## Finding the biaxial strain in the (100) plane at which Si3Ge3N8 (Pm) reaches a chosen band gap

Calculations with PBE in Quantum ESPRESSO are used to find out which biaxial strain in the (100) plane brings the band gap of Si3Ge3N8 (Pm) to 3.205 eV, to within 0.020 eV. Calculations can only be carried out at the following settings: -1.5, -0.75, 0, +0.75 and +1.5 %.

The first run, at 0 %, gives 3.104 eV. This is lower than the target. To see which direction helps, a second run is made at −1.5 %, with a result of 3.259 eV. From the last two runs, a straight line would reach the target near −0.98 %. Since the nearest available setting is −0.75 %, the next run uses it and gives 3.197 eV. This meets the target of 3.205 eV within the tolerance, and the search ends.